**Locating a wanted elastic constant C11 among crystals that contain gallium**

One candidate at a time, calculations with MACE-MPA-0 in MACE 0.3.16 determine the elastic constant C11 until one of 12 crystals that contain gallium gives 131 GPa within 8 GPa. The table below lists the formation energy for each candidate, taken from earlier calculations.

| candidate | structure | formation energy (eV/atom) |
|---|---|---|
| GaIn3Cu4O8 | P-3m1 | −1.2932 |
| AlGa2SbP4 | P-4m2 | −0.2531 |
| GaP | wurtzite | −0.4247 |
| GaInO3 | R32 | −1.8176 |
| Y2ScGaN4 | R3m | −1.2893 |
| TiAlGa2O6 | R3 | −2.4988 |
| Ga4InP5 | R3m | −0.3685 |
| GaSb | wurtzite | −0.1662 |
| GaInS3 | P6_3/mmc | −0.5062 |
| GaTlP2 | R3m | −0.0722 |
| Sc2Ga4FeGe2 | I4/mmm | −0.4477 |
| LaYGa2O6 | P4/mmm | −2.6847 |

Among crystals that contain gallium, a higher formation energy mostly goes with a lower elastic constant C11, according to earlier results. The search uses this to choose candidates.

The first result, for GaInO3, is 293 GPa. The value is too high, so AlGa2SbP4, with a higher formation energy of −0.2531 eV/atom, comes next and gives 113 GPa. The last two results, joined by a straight line, point to a formation energy of about −0.4096 eV/atom. GaP (−0.4247 eV/atom) lies nearest and gives 134 GPa. This crystal meets the target of 131 GPa, so no further candidate follows.